Finding the strain along [111] under uniaxial stress that gives AlB3P4 (P-43m) a chosen minimum direct gap

Which strain along [111] under uniaxial stress gives AlB3P4 (P-43m) a minimum direct gap of 0.62 eV? The tolerance is 0.02 eV. Runs with LDA in GPAW settle this. Only the settings 0, +1.5, +3 and +4.5 % are available for runs.

Starting at 0 % gives a value of 0.86 eV.

The opening run used the extreme setting at one end. Its value lay above the target. The remaining candidates all lie on one side of it. Of these, +3 % comes next. It yields 0.62 eV.

The tolerance is met. The search is complete after two runs.